# Locating a crystal with a chosen Drude plasma energy among elemental crystals

Our target is a Drude plasma energy of 10.59 eV, within 0.20 eV, among 14 elemental crystals. Candidates are calculated one at a time with PBE in FLEUR MaX-R8.1. The geometries used throughout were relaxed beforehand with PBEsol, a different method from the one used for the properties.

The following table collects the Fermi velocity for each candidate, as obtained in earlier calculations.

```
candidate    mean Fermi velocity (×10⁵ m/s)
Ti (bcc)                                3.1
Cu (fcc)                               10.9
Ti (fcc)                                3.6
Au (fcc)                               13.5
Ni (fcc)                                2.9
Lu (hcp)                                3.1
Fe (hcp)                                3.7
Ag (fcc)                               14.2
Ta (bcc)                                6.1
Mo (bcc)                                7.9
Tc (fcc)                                6.9
In (I4/mmm)                            15.2
V (bcc)                                 4.1
Pt (fcc)                                4.3
```

In earlier results for elemental crystals, candidates with a higher Fermi velocity mostly also had a higher Drude plasma energy, so we let the Fermi velocity steer the search. The search starts with Au, which gives 8.96 eV. The value lies below the target, so we move to In, whose higher Fermi velocity of 15.2 ×10⁵ m/s should help. It gives 10.78 eV. This is within the tolerance of the target value, so this crystal is the one we were looking for, found after two runs.